Search over 16 crystals of two elements for an estimated Vickers hardness of 3.1 GPa within 0.3 GPa. Method: PBEsol in the unnamed code, one candidate per run. The table lists the bulk modulus of every candidate, as known from earlier calculations.

| candidate | structure | bulk modulus (GPa) |
|---|---|---|
| SiGe3 | P-4m2 | 74.76 |
| InSb | zinc blende | 42.79 |
| Si7C | Pmm2 | 105.91 |
| Si7Ge | Pm | 90.71 |
| GaP | R-3m | 78.33 |
| Si3Ge5 | P-43m | 77.69 |
| Si3Sn5 | P-43m | 55.05 |
| SiSn | Pmm2 | 59.97 |
| SiGe | wurtzite | 81.11 |
| Ge3C | P3m1 | 94.49 |
| Si7Sn | Pm | 83.43 |
| GaP | zinc blende | 84.90 |
| Si13C | R3 | 103.62 |
| SiGe | Imm2 | 81.21 |
| Si3N4 | P6_3/m | 242.23 |
| SiSn | R-3m | 53.28 |

Earlier results for crystals of two elements show that those with a higher bulk modulus mostly have a higher estimated Vickers hardness. This guides the choice.

1. The first candidate is GaP (R-3m), with an estimated Vickers hardness of 7.9 GPa.
2. The result is too high. SiSn (R-3m), with the lower bulk modulus of 53.28 GPa, follows and gives 3.1 GPa.

The result meets 3.1 GPa within the tolerance, and this crystal is the one looked for.